### Control of the band gap of LiF (rock salt) by the biaxial strain in the (111) plane

The task is to find the biaxial strain in the (111) plane at which LiF (rock salt) has a band gap of 9.147 eV, within 0.030 eV, using PBEsol in Quantum ESPRESSO 7.5. Calculations are available only at the following settings: -2, -1, 0, +1 and +2 %.

The first run, at 0 %, gives 9.039 eV. A second run is needed to find the direction, since the value is too low. At -2 % it gives 9.275 eV. A linear estimate from the last two runs points to about -0.9 %. The closest setting available is -1 %, which gives 9.156 eV. This is within the tolerance, which ends the search after three runs.